My aim was to find the biaxial strain in the (110) plane for which the volume per atom of Mn2Al (I4/mmm) comes to 11.35 Å³ with an accuracy of 0.02 Å³. I did this with PBEsol in CP2K. My calculations are limited to the settings -1, -0.5, 0, +0.5 and +1 %.

At 0 %, where I began, the value came out as 11.18 Å³. The value so far was too low. Since stretching a crystal usually gives it more volume, I moved to +0.5 %, which gave 11.26 Å³. Using the last two runs for a linear estimate, I expected the target at roughly +1.06 %. At +1 %, the closest setting I had, the result was 11.34 Å³. That is close enough to the target of 11.35 Å³, and the search ended after three runs.